## Selecting from crystals of space group P3m1 by maximum atomic spin moment

Among 10 crystals of space group P3m1, we look for one whose maximum atomic spin moment equals 1.1 μB to within 0.1 μB. The maximum atomic spin moment is calculated with RPBE in SIESTA 5.4.2, one candidate after another. The starting point for these calculations was a set of structures already relaxed with PBEsol.

The following table summarises the density of states near the Fermi level for all candidates, as obtained in earlier calculations.

| candidate | DOS within 0.2 eV of the Fermi level (states/eV per atom) |
|---|---|
| CoNiCu | 1.040 |
| MnSnAsN | 0.327 |
| MnSnPN | 0.504 |
| MnSnBiN | 0.517 |
| CoNiPd | 1.188 |
| AlCoRh | 0.892 |
| MgCu3O4 | 0.919 |
| NiCuAg | 0.626 |
| CoCuAg | 0.810 |
| MgCo3O4 | 0.567 |

Our choice is guided by earlier results for crystals of space group P3m1, in which a higher density of states near the Fermi level mostly went along with a smaller maximum atomic spin moment.

1. Our first choice is MgCo3O4, for which we obtain 2.6 μB.
2. As the last result is too high, we pick MgCu3O4, whose density of states near the Fermi level of 0.919 states/eV per atom is higher, and find 0.2 μB.
3. A straight line through the last two results puts the target at a density of states near the Fermi level of about 0.787 states/eV per atom. Of the crystals left, CoCuAg comes nearest, with 0.810 states/eV per atom, and it gives 1.7 μB.
4. If we draw a straight line through the last two results, the target falls at a density of states near the Fermi level of roughly 0.854 states/eV per atom. The closest remaining candidate is AlCoRh, at 0.892 states/eV per atom, which yields 1.1 μB.

This crystal thus meets the target of 1.1 μB within the tolerance, and the search is complete after four runs.